# A prescribed transverse strain for HfWN2 (P-6m2) and the strain along [1-100] under uniaxial stress required to reach it

The following question is considered: at which strain along [1-100] under uniaxial stress is a transverse strain of 0.5 % obtained for HfWN2 (P-6m2), within 0.1 %? It is answered by calculations with PET-OMat-S in UPET. The settings open to calculation are restricted to -3, -1.5, +1.5 and +3 %.

The search is begun at +1.5 %, where -0.5 % is obtained. The value obtained so far is too low. Since a crystal that is stretched in one direction usually shrinks across it, the next run is made at -1.5 %, which gives 0.5 %. The tolerance is thereby met, and no further runs are needed.